### Tuning the lattice parameter c of Na4SiGeO6 (Cm) by pressure

This search varies the pressure for Na4SiGeO6 (Cm). The target is a lattice parameter c of 4.86 Å, give or take 0.01 Å. The calculations use PET-OMat-S in UPET. The runs are limited to 0, 3, 6 and 9 GPa.

We start at 0 GPa. The result is 4.95 Å. The current value is too high. The next setting follows from physics, because pressure usually shortens the lattice parameters. We choose 3 GPa. It yields 4.85 Å. The result lies within the tolerance. No further runs are needed. By interpolation, the value would be exactly 4.86 Å at about 2.70 GPa.